For HfO2 (P4_2/nmc), we searched for the thickness of a film with (101) faces yielding an electron affinity of 2.68 eV within 0.01 eV, with each run calculated at the PBEsol level in VASP. Runs can be carried out only at 5.8, 8.8, 11.7 and 14.6 Å, with no intermediate settings.

A first calculation at 5.8 Å gives a value of 2.48 eV. With the first run placed at one end of the range of settings and its result too low, all remaining candidates lie on a single side. Among them, 8.8 Å comes next, and it gives 2.64 eV. The value approaches the target but does not yet reach it. Going further, to 14.6 Å, gives 2.68 eV. The value is within the tolerance, which ends the search.